Runs with SevenNet-0 in SevenNet search for the strain along [010] under uniaxial stress that brings the uniaxial stress of Co5Ru (P2/m) to 1.35 GPa, within 0.10 GPa. Runs are possible only at -1, -0.5, +0.5 and +1 %.

Starting at +0.5 % yields 0.69 GPa. So far the result is too low, and more stretching needs more tensile stress. That points to +1 %, which gives 1.33 GPa. This lies within the tolerance. Done in two runs.